### A target band gap among crystals of three elements

Question: which of 11 crystals of three elements has a band gap of 1.09 eV, within 0.20 eV? We calculate the band gap with HSEsol in the unnamed code, one candidate at a time. The crystal structures were relaxed beforehand with PBE, a different method from the one used here. The mean atomic mass is known for all candidates. Here it is:

\begin{tabular}{lrr}
\hline
candidate & structure & mean atomic mass (u) \\
\hline
LuPtBi & half-Heusler & 193.01 \\
ZrTi3O8 & P2 & 30.23 \\
CaTiO3 & P4mm & 27.19 \\
TiSiO4 & P-42\_1m & 23.32 \\
NaHO & Cmcm & 13.33 \\
Y6AlN7 & C2/m & 47.03 \\
Mn2BiBr & P-6m2 & 99.69 \\
Ga4AsP3 & Amm2 & 55.84 \\
ZrSn3S8 & R-3m & 58.65 \\
AlGa4As5 & I-4m2 & 68.05 \\
Mg4CdO5 & I4/m & 28.96 \\
\hline
\end{tabular}

Earlier results for crystals of three elements show that those with a higher mean atomic mass mostly have a smaller band gap. That guides the choice here.

First candidate: TiSiO4. Its band gap comes out at 3.24 eV. Since that is too high, we pick a crystal with a higher mean atomic mass, namely AlGa4As5 at 68.05 u. It gives 1.19 eV. This is the crystal that was sought, with a value matching 1.09 eV.